Calculations with PBE in VASP 6.6.1 are made for one candidate at a time to find which of 16 crystals of space group P4/mmm has a mean nearest-neighbour distance of 2.080 Å to within 0.060 Å. The known mean atomic mass of each candidate is listed below.

| candidate | mean atomic mass (u) |
|---|---|
| Rb2SnPbI6 | 125.8 |
| BaSr2Hf4PbO12 | 71.3 |
| Mg6CdSn | 47.1 |
| AgIr | 150.0 |
| TaPb2SbO6 | 81.3 |
| EuBi2IO4 | 95.1 |
| WSO6 | 39.0 |
| BaCa2Sn3O9 | 47.8 |
| CsKBr2 | 83.0 |
| TaBrO2 | 73.2 |
| AgAuO | 106.9 |
| KGdMo2O6 | 48.4 |
| Zn2GaNi3 | 62.8 |
| LaLuAl2O6 | 46.4 |
| Ba2MoPbO6 | 67.4 |
| CsCaI2Cl | 92.4 |

Guiding rule, from earlier results for crystals of space group P4/mmm: the mean atomic mass and the mean nearest-neighbour distance mostly rise together, so a higher mean atomic mass points to a larger mean nearest-neighbour distance.

Starting with CsCaI2Cl, the calculated mean nearest-neighbour distance is 3.168 Å. Since the result is above target, WSO6 is chosen for its lower mean atomic mass of 39.0 u. It gives 1.785 Å. A straight line through the last two results puts the target at a mean atomic mass of about 50.4 u. Of the remaining candidates, KGdMo2O6 (48.4 u) is nearest. It gives 2.134 Å. The value agrees with 2.080 Å within tolerance, which identifies this crystal as the one being searched for.